Searching among crystals that contain vanadium for a chosen Fermi velocity

Calculations with OFR2, run in VASP, are used here to find which of 11 crystals that contain vanadium has a Fermi velocity of 3.039 ×10⁵ m/s, within a tolerance of 0.070 ×10⁵ m/s, testing one candidate at a time.

The starting point is the mean nearest-neighbour distance of each candidate, which earlier calculations have already supplied:

| candidate | mean nearest-neighbour distance (Å) |
|---|---|
| VRh (CsCl type) | 2.6117 |
| VRu (CsCl type) | 2.5786 |
| VAu3 (Cu3Au type) | 2.8700 |
| V2In (I4/mmm) | 2.6164 |
| VCu (CsCl type) | 2.5314 |
| V2Ga (I4/mmm) | 2.5591 |
| VRh3 (Cu3Au type) | 2.6601 |
| V2Al (I4/mmm) | 2.5558 |
| V2Sn (I4/mmm) | 2.6323 |
| VRu3 (Cu3Au type) | 2.6629 |
| VNi3 (I4/mmm) | 2.4627 |

For crystals that contain vanadium, earlier results suggest a useful rule: where the mean nearest-neighbour distance is larger, the Fermi velocity is mostly higher too. This helps decide which candidate to try. First in line is VRu3, with a result of 4.436 ×10⁵ m/s. Too high, so we move to a smaller mean nearest-neighbour distance. The choice is VNi3, whose mean nearest-neighbour distance is 2.4627 Å, and its result is 2.789 ×10⁵ m/s. Joining the last two results with a straight line points to a mean nearest-neighbour distance near 2.4931 Å. The closest remaining candidate is VCu, at 2.5314 Å, which yields 2.098 ×10⁵ m/s. The rule of thumb does not hold for VCu, whose result moved away from the target. Other things besides the mean nearest-neighbour distance matter, so the search continues. Since the value falls short, the search moves to VRh3, whose mean nearest-neighbour distance of 2.6601 Å is larger. It gives 4.951 ×10⁵ m/s. A linear estimate from the two latest results suggests a mean nearest-neighbour distance of roughly 2.5738 Å. Among those not yet tried, VRu is nearest, with 2.5786 Å. Its result is 3.026 ×10⁵ m/s. With this, the target of 3.039 ×10⁵ m/s is met within the tolerance, and the search among the crystals is over.